The question is at which pressure the lattice parameter c of CaZn2 (Imma) reaches 7.368 Å, within 0.007 Å. Calculations with PET-MAD-S 1.6 in UPET answer it. The only settings that can be computed are 0, 1, 2 and 3 GPa.

The search starts at 0 GPa. The result is 7.417 Å.

The current value is too high. From physics, pressure usually shortens the lattice parameters. The search therefore moves to 1 GPa. This run gives 7.366 Å. With 7.366 Å at 1 GPa, the target is met. The search took two runs.